# Which of the films that contain gallium meets a target band gap?

From a pool of 9 films that contain gallium, one candidate at a time is calculated with PBE in GPAW 26.7.0, with the goal of finding a band gap of 2.24 eV to within 0.06 eV. The table below gives the mean nearest-neighbour distance of each candidate, taken from previous calculations.

```
candidate         crystal structure                     film  mean nearest-neighbour distance (Å)
Mn2GaHg(101)                      –   9 Å, Hg at the surface                                 2.64
Ga2Au(111)             antifluorite                    3.6 Å                                 2.61
Ga3Sb2As(11-20)                P3m1                    6.4 Å                                 2.59
Ga4InAs5(100)                  Imm2                    8.3 Å                                 2.50
Zr9Ga2Si4(100)                    –  11 Å, Ga at the surface                                 2.68
Ga5Bi2Sb3(110)                    –  11 Å, Bi at the surface                                 2.69
CaGa2GeTe(11-20)             P6_3mc                    6.4 Å                                 2.67
Al2GaP3(11-20)                 P3m1                    7.7 Å                                 2.36
GaCuAsCl(010)                    Cc                    3.9 Å                                 2.28
```

Among films that contain gallium, previous calculations show that a larger mean nearest-neighbour distance generally accompanies a smaller band gap. The selection is informed by this correlation.

The search starts with Ga2Au(111), yielding 0.00 eV. The result is below the target, so GaCuAsCl(010), with a smaller mean nearest-neighbour distance of 2.28 Å, is calculated next and gives 2.21 eV. The result agrees with 2.24 eV within the tolerance, so this crystal is the one sought.